Calculations with MACE-MPA-0 in MACE 0.3.16 are used to find the biaxial strain in the (001) plane at which the in-plane stress of La2YAl3O9 (Cmmm) equals -6.53 GPa to within 0.60 GPa. Only the settings -1.6, -0.8, +0.8 and +1.6 % were available for the runs.

First, +1.6 % is tried, giving 5.58 GPa. It is known that more stretching needs more tensile stress. With the present value too high, the next run therefore uses +0.8 %, which yields 2.88 GPa.

Linear estimation from the last two runs gives about -1.99 %. Of the available settings, -1.6 % lies nearest, and it yields -6.34 GPa. This is within the tolerance, so the search ends here.